The target is a shear modulus of 57 GPa, within 4 GPa, and the candidates are 12 crystals of space group Cmmm that contain germanium. Calculations with MACE-MPA-0 in MACE 0.3.16 are run for one of them at a time.

For each candidate the mean nearest-neighbour distance is known from earlier calculations, and the values are as follows.

| candidate | mean nearest-neighbour distance (Å) |
|---|---|
| CaMgHfGe2 | 2.7454 |
| SiGe2SnO8 | 1.8741 |
| Si2GeSnO8 | 1.8409 |
| TiSiGe2O8 | 1.8543 |
| NbGeO4 | 1.9585 |
| Hf3TiGe4 | 2.6493 |
| GeSnS2O2 | 2.1777 |
| ZrGeO4 | 1.9578 |
| HfTaCo4Ge4 | 2.4109 |
| Hf2GeSnO8 | 1.9987 |
| ZrGe3O8 | 1.9337 |
| VGeO4 | 1.9271 |

Among crystals of space group Cmmm that contain germanium, a larger mean nearest-neighbour distance has mostly gone with a lower shear modulus in earlier results. We use this to decide which candidate to try.

1. First we calculate CaMgHfGe2 and obtain 50 GPa.
2. The result falls short of the target. Next comes Hf3TiGe4, with a smaller mean nearest-neighbour distance of 2.6493 Å, and it gives 47 GPa.
3. Contrary to the rule of thumb, Hf3TiGe4 took us further from the target. The mean nearest-neighbour distance alone does not decide the outcome, and we carry on. Since the value is too low, we pick a candidate with a smaller mean nearest-neighbour distance. That is HfTaCo4Ge4, at 2.4109 Å, which yields 56 GPa.

The search is complete after three runs, since this crystal meets the requirement.